The task is to find, among 15 crystals of four elements, a crystal with an effective hole mass of 0.82 mₑ, give or take 0.07 mₑ. Calculations with PBE, carried out in the unnamed plane-wave code, are made for one candidate after another. Earlier calculations give the minimum direct gap of each candidate, and these values are listed in the table below.

| candidate | structure | minimum direct gap (eV) |
|---|---|---|
| Ga5InAs3P3 | P31m | 0.364 |
| Lu2ScAlO6 | P-6m2 | 2.927 |
| GaInHgTe4 | I-4 | 0.609 |
| Zn6Al3GaO12 | Cm | 1.475 |
| Na3PSe2S2 | Fmm2 | 1.596 |
| Ba4HgSnS6 | P-3m1 | 1.145 |
| NaMg2Ta3O10 | P4/mmm | 2.218 |
| SiGe3Sn4N8 | P1 | 1.639 |
| LiGaAsCl | I2_12_12_1 | 1.195 |
| Cs2NaPb3I9 | P-3m1 | 1.521 |
| LuSc2AlO6 | R3 | 4.478 |
| SrAg4SnO4 | C2 | 1.730 |
| Zn3CdSeS3 | Cm | 1.446 |
| ScAl2BiO6 | R32 | 2.510 |
| ZrHf2SnO8 | R3m | 2.986 |

The choice of candidates is guided by what earlier results show for crystals of four elements, namely that those with a larger minimum direct gap mostly have a larger effective hole mass. For the first candidate, Cs2NaPb3I9, the effective hole mass is found to be 0.17 mₑ. Because the last value is too low, the next candidate should have a larger minimum direct gap. NaMg2Ta3O10, at 2.218 eV, is chosen and yields 1.82 mₑ. Drawing a straight line through the two latest results, we expect the target near a minimum direct gap of 1.796 eV. The closest remaining candidate is SrAg4SnO4 (1.730 eV), which yields 1.67 mₑ. Being above the target, the result points toward a smaller minimum direct gap, so we calculate Na3PSe2S2 (1.596 eV) and find 0.82 mₑ. With that, the search is over, since this crystal matches the target within the tolerance after four runs.